# Finding the strain along [0001] under uniaxial stress that gives ZrN (NiAs type) the wanted uniaxial stress

We want to find the strain along [0001] under uniaxial stress at which ZrN (NiAs type) has a uniaxial stress of -4.2 GPa, within 0.5 GPa. The runs are done with r2SCAN in VASP. Keep in mind that calculations are available only at -1, -0.5, +0.5 and +1 %, so the answer has to be one of these settings.

Starting at +0.5 %, we find 2.6 GPa. So far the result is too high. Recall that more stretching needs more tensile stress. Following that, we try -0.5 % next and obtain -2.5 GPa.

The linear estimate through the last two runs is about -0.83 %. At -1 %, the nearest setting available, the result is -5.2 GPa. Neither -1 % nor -0.5 % gives a result within the tolerance, although the target of -4.2 GPa lies between them and they are adjacent settings. The closest result is the one for -1 %, namely -5.2 GPa. A straight-line estimate between the two places the target at about -0.81 %.